Band gap of crystals of four elements: search for a target value

The aim is a crystal among 11 crystals of four elements whose band gap is 3.053 eV, within 0.100 eV. The band gap is obtained with WC in ABINIT for one candidate after another. Geometries were taken from a prior relaxation with PBEsol. Known values of the mean atomic mass for all candidates are given below.

| candidate | mean atomic mass (u) |
|---|---|
| In4SbAs2P (Cm) | 95.2 |
| LiCNO (R3m) | 12.2 |
| ScAl2GaN4 (P-42m) | 28.1 |
| TiSi2SnO8 (P3) | 29.2 |
| Sr2TiSnO6 (P4/mmm) | 43.8 |
| TaW2Mo3N6 (P3m1) | 76.7 |
| AlCdSbS4 (I-4) | 55.6 |
| BaSrTi2O6 (I4mm) | 41.7 |
| Y2ScInN4 (P4mm) | 49.2 |
| RbGeI2Br (Cm) | 98.4 |
| LiInW2O8 (P2) | 51.5 |

The choice among crystals of four elements is guided by earlier results. Within crystals of four elements, a higher mean atomic mass mostly comes with a smaller band gap.

The first candidate is TaW2Mo3N6, with a band gap of 0.000 eV. This is too low, so a crystal with a lower mean atomic mass is next: ScAl2GaN4, at 28.1 u. It gives 2.955 eV. This is the crystal that was looked for, and the search ends.